For Al3AsP2 (Pmm2), we look for the shear strain between [001] and [100] that gives a minimum direct gap of 1.233 eV within 0.005 eV, using PBEsol calculations in SIESTA. The crystal structures stem from an earlier relaxation with PBE. The setup permits runs at 0, +1.2, +2.4 and +3.6 %. No intermediate or further settings enter the calculation.

Starting at 0 %, we find 1.333 eV. The value from the first run is too high. That run used an extreme setting, so the search moves to the one side left open and tries +1.2 %. The result is 1.314 eV. The last step goes the right way but not far enough, so we continue to +2.4 %. It gives 1.276 eV. A linear estimate from the last two runs places the target near +3.8 %. We run at +3.6 %, the closest setting available, and obtain 1.233 eV. We accept +3.6 %, which gives 1.233 eV and thus meets the target after four runs.